The aim is to identify, among 14 crystals that contain silicon, one with a density of 4.470 g/cm³ within 0.300 g/cm³, and to this end the candidates are calculated one at a time with PET-OMat-S in UPET 0.3.1. Already known for each candidate is the mean atomic mass, which the following table lists.

```
candidate          mean atomic mass (u)
Co2Ni2SiGe (P3m1)                 55.99
CoNiSi2 (Pmn2_1)                  43.45
HfTa2Si2Ge4 (P2)                  98.56
ZrHfNbNiSi4 (P1)                  66.71
GdAg2Si2 (I4/mmm)                 85.83
CoNi3SiGe (P3m1)                  55.95
V3Ni4Si (Pm)                      51.96
PdIr3Si3Ge (Pm)                  105.00
NiPt3Si4 (Cm)                     94.53
PdPtSi2 (Pmn2_1)                  89.42
SiS2 (I-42d)                      30.74
CoPdSi (P-62m)                    64.48
Ti3Co2Si3 (Cmcm)                  43.22
Si8Ge3C5 (Cm)                     31.41
```

Previous results for crystals that contain silicon suggest a common trend: where the mean atomic mass is higher, the density is mostly higher as well, and the search draws on this.

For the first candidate, NiPt3Si4, the result is 10.799 g/cm³.

The result lies above the target, so the next candidate should have a lower mean atomic mass. This is Si8Ge3C5, whose mean atomic mass is 31.41 u, and it yields 3.755 g/cm³.

From a straight line through the last two results, the target should correspond to a mean atomic mass of roughly 37.82 u, and the nearest remaining candidate, Ti3Co2Si3 with 43.22 u, gives 5.265 g/cm³.

After three runs, the search ends without a match. Taken together with the rule that guided the selection, the results so far place the wanted crystal at a mean atomic mass between 31.41 u and 43.22 u, yet none of the candidates still untried falls within that interval. The closest result obtained was that of Si8Ge3C5, at 3.755 g/cm³.